Searching crystals that contain scandium for a target volume per atom

The aim is to find, among 9 crystals that contain scandium, one with a volume per atom of 16.1 Å³, to within 0.5 Å³. Candidates are calculated one after another with LDA, using SIESTA. The table below gives the known mean atomic mass of each candidate.

```
candidate          mean atomic mass (u)
ScBN2 (P4/mmm)                       21
ScAlGa2O6 (R3)                       31
ScGe2SbS5 (P3m1)                     52
SrScSi2Sn2 (Amm2)                    71
Sc2GaN3 (P-3m1)                      34
Sc2CuAgO4 (P-6m2)                    41
ScInN2 (P-3m1)                       47
Sc4Te5Se (Cm)                        90
ScGa3N4 (P-6m2)                      39
```

The choice is guided by a trend seen earlier for crystals that contain scandium. Those with a higher mean atomic mass mostly show a larger volume per atom.

We start with Sc2GaN3. Its volume per atom comes out as 10.4 Å³. Since the value lies below the target, we take ScGe2SbS5, whose mean atomic mass is higher at 52 u. Its result is 20.4 Å³. That is above the target, so the next candidate has a lower mean atomic mass: ScGa3N4, at 39 u. It gives 11.4 Å³. A straight line through the last two results puts the target at a mean atomic mass of about 46 u. Of the crystals left, ScInN2 comes nearest, at 47 u, and gives 11.6 Å³. The runs are finished, with no crystal reaching the target. The search rule and the results collected so far suggest a mean atomic mass between 47 u and 52 u. Among the candidates not yet tried, none falls between these two values. The best result came from ScGe2SbS5, at 20.4 Å³.